The aim is to identify, among 13 crystals that contain indium, a crystal whose minimum direct gap is 0.785 eV within 0.060 eV. Candidates are calculated sequentially with HSE06, using VASP. Structural relaxation preceded the calculations and was carried out with r2SCAN.

The following table lists the mean atomic mass, already known, for each candidate.

```
candidate       structure  mean atomic mass (u)
AlGa2In2Sb5           R3m                100.49
In6As5P                Cm                 91.21
AlIn5N6              P31m                 57.09
InAlN2              I-42d                 42.45
InO                I4/mmm                 65.41
MgInAsSe              R3m                 73.25
In5As3P2               C2                 86.08
InCd2CuS4           I-42m                 66.43
In2Cd3SnO8             Cm                 58.11
GaInTeSe             Ima2                 97.78
In6Sb5P              Pmm2                110.72
ZrInAu       half-Heusler                134.34
In3P2N              I-4m2                 70.07
```

Earlier results for crystals that contain indium show that those with a higher mean atomic mass mostly have a smaller minimum direct gap. This guides the choice of candidates.

The first candidate is AlIn5N6, with a calculated minimum direct gap of 1.289 eV.

The result is too high. The next candidate therefore has a higher mean atomic mass: MgInAsSe, at 73.25 u, which gives 1.317 eV.

The result for MgInAsSe moved away from the target, contrary to the rule of thumb, so the mean atomic mass alone does not determine the outcome. The search continues. As the result lies above the target, In6As5P is chosen next for its higher mean atomic mass of 91.21 u. It yields 0.511 eV.

The last two results, taken on a straight line, reach the target at a mean atomic mass of approximately 85.10 u. The candidate closest to this value is In5As3P2 (86.08 u), for which the result is 0.766 eV.

The result agrees with the target of 0.785 eV within the tolerance, and this crystal is therefore the one that was sought.